We want to find the biaxial strain in the (110) plane at which FePt (P4/mmm) has a volume per atom of 12.76 Å³, give or take 0.03 Å³. To do so, we run calculations with PBEsol in VASP. It helps to keep in mind that the calculations cover just -4.5, -3, -1.5 and 0 %, and nothing beyond these settings.

The search opens at 0 %, with a result of 13.31 Å³. The value so far is too high. Since stretching a crystal usually gives it more volume, the next setting to try is -1.5 %, on the side this points to. It gives 13.14 Å³. A straight line through the last two runs reaches the target at about -4.9 %. The nearest available setting is -4.5 %, which gives 12.77 Å³. The target of 12.76 Å³ has now been reached closely enough, and the search finishes after three runs.